Target: a basal-plane Drude plasma energy of 8.51 eV, within 0.10 eV. Candidates: 8 crystals that contain mercury. Each is calculated in turn with PBEsol in VASP.

Known values of the volume per atom from earlier calculations are listed for all candidates.

| candidate | volume per atom (Å³) |
|---|---|
| HgPd (P4/mmm) | 17.063 |
| CdHg2 (P6/mmm) | 22.965 |
| GaHgTe2 (R-3m) | 25.698 |
| LaHg2 (P6/mmm) | 25.145 |
| InHg (R-3m) | 24.609 |
| Sr2CaHg3 (P-3m1) | 28.774 |
| NaHg2 (P6/mmm) | 23.352 |
| BaHg (CsCl type) | 34.157 |

Guide for the search: earlier results for crystals that contain mercury. In these, the basal-plane Drude plasma energy is mostly lower where the volume per atom is larger. LaHg2 is calculated first. It gives 4.38 eV. The result falls short. The search moves to a smaller volume per atom. The candidate is CdHg2, at 22.965 Å³. The result is 8.58 eV. This crystal matches the target of 8.51 eV. The search is complete after two runs.